# Finding a crystal with a set maximum zone-centre phonon frequency without LO shift among crystals of three elements

The task was to find, among 13 crystals of three elements, one whose maximum zone-centre phonon frequency without LO shift was 636.9 cm⁻¹ within 30.0 cm⁻¹. Candidates were calculated one at a time with PBE+D3(BJ) in Quantum ESPRESSO.

Below is the mean atomic mass of each candidate, which was known before the search.

| candidate | mean atomic mass (u) |
|---|---|
| SnSeS (P3m1) | 77 |
| RbClO4 (F-43m) | 31 |
| ZnCdCl4 (P2/m) | 53 |
| In4SeS3 (P3m1) | 79 |
| Zn2AsBr (P3m1) | 71 |
| MgB2F8 (P-3m1) | 18 |
| AlIO (Pmmn) | 57 |
| Zn2NCl (P3m1) | 45 |
| GeSiC2 (P-6m2) | 31 |
| La2I3Cl3 (Amm2) | 96 |
| BeBrCl (Ima2) | 41 |
| MgB2Cl8 (P-3m1) | 30 |
| BiBrO (P4/nmm) | 102 |

We relied on a trend seen earlier for crystals of three elements, where those with a higher mean atomic mass mostly had a lower maximum zone-centre phonon frequency without LO shift. The search began with SnSeS, at 304.1 cm⁻¹. Too low: the next choice was ZnCdCl4, whose mean atomic mass was lower at 53 u. The result was 246.0 cm⁻¹. The result for ZnCdCl4 moved away from the target, against the rule of thumb, so the mean atomic mass was not all that counted. The search went on. Since the result was too low, we chose MgB2F8, with a lower mean atomic mass of 18 u. It gave 1210.4 cm⁻¹. A linear estimate from the last two results gave a mean atomic mass of about 39 u. The closest remaining candidate was BeBrCl (41 u), which gave 650.2 cm⁻¹. This was the crystal being looked for, and the search ended there.